To find which of 16 crystals of space group Cm reaches a minimum direct gap of 3.435 eV within 0.040 eV, we ran LDA calculations in Quantum ESPRESSO, one candidate at a time. We did not relax the structures again. They had been relaxed earlier with rev-vdW-DF2.

The candidates and their already known mean atomic masses were as follows.

| candidate | mean atomic mass (u) |
|---|---|
| Ge3Pb5O8 | 86.4 |
| WMoTe4 | 131.7 |
| MgZn2SnO4 | 42.2 |
| SrSn3O4 | 63.5 |
| Ti2Tl2AsPSe10 | 87.5 |
| MgSn3O4 | 55.6 |
| AlB5P2N4 | 16.6 |
| AlB2N3 | 15.1 |
| GePb7O8 | 103.2 |
| GeSb2Te3Se | 111.1 |
| WMoTe2Se2 | 115.5 |
| Ge3Sn5O8 | 58.7 |
| BaSn3O4 | 69.7 |
| CdSn3O4 | 66.6 |
| Sn3PbO4 | 78.4 |
| Sn4AsClF4 | 66.1 |

Earlier results had shown that, for crystals of space group Cm, the mean atomic mass and minimum direct gap mostly move in opposite directions, a higher mean atomic mass going with a smaller minimum direct gap. This informed the choice. The search began with AlB5P2N4. Its minimum direct gap was 1.180 eV. The result fell short of the target, so we went to AlB2N3, whose mean atomic mass of 15.1 u is lower. It gave 3.417 eV. The result was within the tolerance, and the search ended with this crystal.